Among 11 crystals of four elements, I look for a minimum direct gap of 3.996 eV within 0.100 eV. Each candidate is calculated in turn with HSE03 in VASP. The geometries come from an earlier relaxation with PBEsol, not from the method used for the properties. For guidance, the table below gives the known mean atomic mass of each candidate.

| candidate | mean atomic mass (u) |
|---|---|
| KSc2CuO4 (C2/m) | 32 |
| SrCaHf2O6 (Fm-3m) | 58 |
| MgHfB2O6 (R-3) | 32 |
| AlInCu2O4 (P2/m) | 42 |
| MgPbSeS (P3m1) | 86 |
| KHf2BiO6 (P4/mmm) | 70 |
| HfTiPb2O6 (P4/mmm) | 74 |
| TiZnGaIr (F-43m) | 94 |
| K3Mo2ClO7 (P6_3/mmc) | 35 |
| Lu2AlGaO6 (R3) | 54 |
| SrTi2PbO6 (I4mm) | 49 |

Earlier results for crystals of four elements show that those with a higher mean atomic mass mostly have a smaller minimum direct gap. I use this trend to guide the choice of the next candidate.

For the first candidate, HfTiPb2O6, the calculation gives 2.611 eV.

The value lies below the target, so I select SrCaHf2O6, with a lower mean atomic mass of 58 u. I find 5.032 eV.

Drawing a straight line through the two most recent results, I place the target at a mean atomic mass of about 65 u. Among those left, KHf2BiO6 (70 u) lies nearest and gives 3.941 eV.

This crystal is the one sought, as its value is close enough to 3.996 eV to meet the tolerance.